**Exercise: screening crystals of three elements for a chosen density**

I look among 11 crystals of three elements for one with a density of 9.8 g/cm³, within 0.3 g/cm³. Each candidate is calculated separately with BEEF-vdW in VASP.

I list the known mean atomic mass for each candidate here.

```
candidate,structure,mean atomic mass (u)
ZnSnO3,R3c,46.42
W2SiGe3,Amm2,102.28
TiCr3N4,Pm-3m,32.49
GaCuS2,I-42d,49.35
LuSbO4,I4_1/a,60.12
Al3InN4,Amm2,31.47
AlFe2Sn,Heusler,64.35
ScInTe2,R-3m,103.74
CuPd2Ge,Heusler,87.25
Hf3CN2,Immm,95.92
CaZrN2,R-3m,39.83
```

Earlier results for crystals of three elements show that those with a higher mean atomic mass mostly have a higher density. I use this to choose the next candidate.

I begin the search with ZnSnO3 and obtain 6.5 g/cm³. Too low. The next candidate should have a higher mean atomic mass, so I pick CuPd2Ge (87.25 u), which gives 9.9 g/cm³. That fits 9.8 g/cm³ within the tolerance, and the search ends after two runs.